The biaxial strain in the (001) plane that brings the volume per atom of Si3Ge (P-4m2) to 20.211 Å³ ± 0.030 Å³ is sought, using PBEsol in Quantum ESPRESSO. Permitted settings for the runs are -2.4, -1.6, -0.8 and 0 %. Intermediate values are not available.

The search begins at 0 %, with a result of 20.607 Å³. Stretching a crystal usually gives it more volume. As the value is too high, -1.6 % is the next setting to try. It gives 20.202 Å³. This is close enough to 20.211 Å³. The search is complete. An interpolation between runs puts the exact value of 20.211 Å³ near -1.564 %.